# Searching crystals of space group Amm2 that contain oxygen for a wanted minimum direct gap

We looked for a crystal among 10 crystals of space group Amm2 that contain oxygen whose minimum direct gap is 6.073 eV, within 0.070 eV, calculating one candidate at a time using PBE0 in the unnamed code. Be aware that the structures were not relaxed with the same method. The relaxation was done earlier with PBE.

We already know the mean atomic mass for all candidates, as shown below.

```
candidate   mean atomic mass (u)
Ta2NbAsO10                 49.27
Sr2HfTiO6                  49.76
Ta2NbBiO10                 58.84
Zr2TiPb3O9                 66.39
NaYZr2O6                   39.03
Ta2NbPO10                  46.13
NaZr2BiO6                  51.04
NaScZr2O6                  34.64
Ta2NbSbO10                 52.61
Ta2NbVO10                  47.55
```

Within crystals of space group Amm2 that contain oxygen, the mean atomic mass and the minimum direct gap have mostly moved in opposite directions in earlier results: a higher mean atomic mass, a smaller minimum direct gap. That helps decide where to look. The search begins with Ta2NbAsO10, which gives 5.630 eV. That is too low, so a crystal with a lower mean atomic mass comes next: Ta2NbPO10, with a mean atomic mass of 46.13 u. It gives 5.595 eV. Here Ta2NbPO10 moved the result away from the target, against expectation from the rule of thumb. The mean atomic mass alone does not settle it, and we go on. Since the value is too low, the next candidate should have a lower mean atomic mass. That is NaYZr2O6, at 39.03 u, and it yields 6.093 eV. The search is finished: this is the crystal that was sought, found after three runs.